This section determines, by vdW-DF-cx calculations in VASP, the pressure for which the band gap of HgI (I4/mmm) is 1.130 eV, within 0.030 eV. Before these calculations, the structures had been relaxed with r2SCAN+D3(BJ). Results may be obtained at 0, 1, 2 and 3 GPa, but not at intermediate or other settings.

The first run, at 0 GPa, gives 1.397 eV. At the limit of the range the value obtained was higher than required. The search therefore moves inward to 2 GPa, for which the calculation gives 0.921 eV. A straight line through the last two runs reaches the target at about 1.1 GPa. The nearest available setting, 1 GPa, gives 1.129 eV. This result lies within the tolerance, and the search ended.